This brief records a search for the biaxial strain in the (10-10) plane that brings the density of MoSiC2 (P3m1) to 5.21 g/cm³, to within 0.01 g/cm³, using PET-OMat-S as implemented in UPET 0.3.1. The admissible settings are limited to 0, +0.8, +1.6 and +2.4 %.

The run at +1.6 % returns 5.24 g/cm³. At this stage the result is too high. It is known that stretching a crystal usually lowers its density. The search therefore moves to +2.4 %, where the value is 5.19 g/cm³. Between +1.6 % and +2.4 %, two neighbouring settings, the result passes through the target of 5.21 g/cm³. Neither setting, however, gives a value within the tolerance, so the search finds no match. The nearest value is 5.19 g/cm³, obtained with +2.4 %. Interpolating linearly gives an estimate of about +2.08 % for the target.